Using Quantum ESPRESSO 7.5 with PBE, we search for the biaxial strain in its plane giving TaWTe4 (single layer) a work function of 4.787 eV, within 0.006 eV. Runs can only be done at -1.5, -0.75, 0, +0.75 and +1.5 %.

We start at 0 % and obtain 4.756 eV. The value is below the target. With only one point, the direction is unclear, so we try −0.75 % and get 4.722 eV. Linearly, the last two runs point to about +0.68 %. Running at +0.75 %, the nearest available, yields 4.784 eV. This lies within the tolerance of the target, so the search ends after three runs.